## Searching crystals that contain tellurium for a chosen band gap

The task is to find a crystal with a band gap of 0.785 eV, within 0.100 eV. There are 14 crystals that contain tellurium to choose from. We calculate them one by one with HSE06@PBE in GPAW. Before these calculations, all structures had been relaxed with PBEsol.

The mean atomic mass is already known for every candidate. The table lists it.

| candidate | structure | mean atomic mass (u) |
|---|---|---|
| LiTaTe2 | P6_3/mmc | 110.77 |
| ZnTe | P6_422 | 96.49 |
| MgZn3Te4 | P3m1 | 91.36 |
| HfGeTe4 | Cmc2_1 | 126.92 |
| MgZnCd4Te6 | Cm | 108.74 |
| Cs2CdTe2O6 | R-3m | 66.31 |
| LiInTe | Pnma | 83.12 |
| Zn4Te2SeS | Cm | 78.47 |
| Ca4Te3Se | P-4m2 | 77.76 |
| TlBiTeSe | C2/m | 154.98 |
| KTe | P-62m | 83.35 |
| Zn2TeSe | R3m | 84.33 |
| MgCdTe2 | Cm | 97.98 |
| Mg2ZnCdTe4 | Pm | 92.10 |

The mean atomic mass helps us here. In earlier results for crystals that contain tellurium, crystals with a higher mean atomic mass mostly had a smaller band gap.

1. The first candidate is Mg2ZnCdTe4. Its band gap comes out as 2.096 eV.
2. The result is too high. A crystal with a higher mean atomic mass should help. We choose LiTaTe2, at 110.77 u, and get 0.848 eV.

The result for LiTaTe2, 0.848 eV, lies within the tolerance. We stop after two runs.